The question here is at which shear strain between [1-100] and [11-20] the minimum direct gap of Si (P6_3/mmc) reaches 1.653 eV, within 0.007 eV. I answered it with HSE06@PBE calculations in GPAW. The crystal structures were relaxed beforehand with a different method, PBEsol. I could run the calculations only at the following settings: 0, +0.75, +1.5 and +2.25 %.

At +1.5 %, the first calculation yielded 1.610 eV.

The result lay below the target, and with only one run the direction was unclear. A run at +2.25 % gave 1.558 eV.

A straight line through the last two runs reaches the target at about +0.88 %. The nearest available setting is +0.75 %, and it gave 1.655 eV.

This is within the tolerance, so the search ended there after three runs.